## Finding the biaxial strain in the (111) plane that gives KTaO3 (cubic perovskite) a target band gap

You vary the biaxial strain in the (111) plane for KTaO3 (cubic perovskite) until its band gap comes to 2.026 eV within 0.009 eV. The calculations run in GPAW with PBEsol. Only the settings 0, +0.8, +1.6 and +2.4 % are available for runs.

The first run, at 0 %, gives 2.082 eV. The first value is too high, and the setting behind it already lies at the edge of the range. The remaining candidates all lie on one side, and +1.6 % comes next. It yields 1.963 eV. Drawing a straight line through the last two results puts the target near +0.75 %. The run at +0.8 %, the nearest setting, gives 2.025 eV. The value is within the tolerance, and the search ends after three runs.

The following table gathers the runs described above, in the order in which they ran.

| strain (%) | band gap (eV) |
|---|---|
| 0 | 2.082 |
| 1.6 | 1.963 |
| 0.8 | 2.025 |